The aim is the strain along [001] under uniaxial stress at which Fe2NiRu (P4/mmm) has a Fermi velocity of 2.169 ×10⁵ m/s, within 0.020 ×10⁵ m/s. Runs with PBEsol in Quantum ESPRESSO are used to find it. The available settings are limited to 0, +1, +2 and +3 %.

The first run, at 0 %, gives 2.280 ×10⁵ m/s.

The starting setting lay at the limit of the range, and its value exceeded the target. All remaining candidates lay on one side of it. +1 % was tried next and gave 2.170 ×10⁵ m/s. This meets the target of 2.169 ×10⁵ m/s within the tolerance, and the search stops after two runs.